Which of 9 crystals that contain gallium has an effective electron mass of 0.227 mₑ, within 0.005 mₑ? The effective electron mass is calculated for one candidate at a time with PBE+D3 in CP2K 2026.2. Before these calculations, all structures had been relaxed with PBEsol.

For each candidate, earlier calculations provide the minimum direct gap:

```
candidate,minimum direct gap (eV)
Al2GaInN4 (P4/mmm),2.319
Ca2Ga2HgO6 (R-3m),0.705
Sr2Ga2HgO6 (R-3m),0.678
Al3GaIn3P7 (R3m),1.011
Al3GaIn2N6 (Cm),1.719
GaIn5As2P4 (P1),0.443
Ba2Ga2HgO6 (R-3m),0.717
AlGaIn2O6 (P-6m2),2.170
AlGaS3 (Cm),1.309
```

Guiding the choice is a trend seen in earlier results for crystals that contain gallium: a larger minimum direct gap mostly goes with a larger effective electron mass.

First comes AlGaS3, whose effective electron mass comes out as 0.571 mₑ. For Sr2Ga2HgO6, chosen for its smaller minimum direct gap of 0.678 eV after a result that was too high, the calculation gives 0.217 mₑ. From a linear estimate through the last two results, the target lies near a minimum direct gap of 0.696 eV. The closest remaining candidate is Ca2Ga2HgO6, at 0.705 eV, which gives 0.226 mₑ. The target of 0.227 mₑ is met within the tolerance by this crystal, and no further candidates are needed.